### Tuning the bulk modulus of LiCoO2 (R-3m) by pressure

At what pressure does LiCoO2 (R-3m) have a bulk modulus of 201.6 GPa, to within 3.0 GPa? I find out with calculations in Quantum ESPRESSO, using PBEsol. For this question I am restricted to runs at 0, 5, 10 and 15 GPa.

The run at 0 GPa comes first and gives 158.6 GPa. The first run used a setting at one end of the available range, and its result was too low. Only the settings on one side of it are left, so I run 10 GPa next. It gives 201.7 GPa. With this value inside the tolerance, the search is complete after two runs. Interpolation between the runs puts exactly 201.6 GPa at about 9.98 GPa.